Calculations with PBE in VASP are carried out on 11 crystals of two elements, one at a time, to find one with a Fermi velocity of 9.0 ×10⁵ m/s, within 0.3 ×10⁵ m/s.

The following table gives the volume per atom of each candidate, taken from previous calculations.

| candidate | volume per atom (Å³) |
|---|---|
| PdRu (P4/mmm) | 14.46 |
| Ag3Ge (Cu3Au type) | 17.89 |
| Fe3Co (P4/mmm) | 11.52 |
| CdBi2 (P6/mmm) | 30.65 |
| InCd (CsCl type) | 25.91 |
| InAg2 (R-3m) | 20.11 |
| PdBi (R-3m) | 22.64 |
| MgIn3 (Cu3Au type) | 25.38 |
| IrMo (R-3m) | 15.06 |
| AgSn (Pmmn) | 22.57 |
| BiTe (R-3m) | 33.73 |

Earlier results for crystals of two elements show that those with a larger volume per atom mostly have a higher Fermi velocity. This relation is used to guide the choice of candidates.

The first calculation is carried out for Fe3Co and yields a Fermi velocity of 3.9 ×10⁵ m/s. As the result is too low, a candidate with a larger volume per atom is taken next. For AgSn (22.57 Å³), the calculation gives 9.2 ×10⁵ m/s. This crystal meets the criterion, and no further candidates need to be examined.